Tuning the linear thermal expansion coefficient at 300 K of CdO (rock salt) by pressure

A series of PBEsol calculations in VASP was undertaken to establish the pressure at which the linear thermal expansion coefficient at 300 K of CdO (rock salt) lies within 0.20 ×10⁻⁶/K of 10.34 ×10⁻⁶/K. It should be noted that results can be obtained only at 0, 2, 4, 6 and 8 GPa.

The initial run was made at 0 GPa and produced 12.53 ×10⁻⁶/K. The first run used the setting at one end of the range, and its value came out too high. That leaves only the settings on one side, so 4 GPa is tried next. It gives 10.42 ×10⁻⁶/K. The search is therefore complete, having required two runs in total.